We search 11 crystals of space group R3 that contain oxygen for a band gap of 3.03 eV, allowing a tolerance of 0.10 eV. Each candidate is treated individually with VASP at the PBE level. Previously calculated values of the formation energy are available for all candidates and are reported in the table that follows.

```
candidate  formation energy (eV/atom)
HfTiCd2O6                       -2.35
YAlGa2O6                        -2.49
MgCdSn2O6                       -1.75
VMnCrAlO6                       -2.19
Li2ZrWO6                        -2.58
TiBe2GeO6                       -2.28
Ta2PbO6                         -2.55
In3BiO6                         -1.45
HfMn2SnO6                       -2.09
Ni3SO6                          -0.66
Sc2RuBiO6                       -2.15
```

The choice of the next candidate is informed by earlier results for crystals of space group R3 that contain oxygen, in which the band gap tends to be smaller where the formation energy is higher. The search starts with Li2ZrWO6, which gives 3.14 eV. The value lies above the target. The next candidate, Ta2PbO6, has a higher formation energy of -2.55 eV/atom and gives 3.03 eV. Its result meets the target of 3.03 eV, so this is the crystal that was looked for.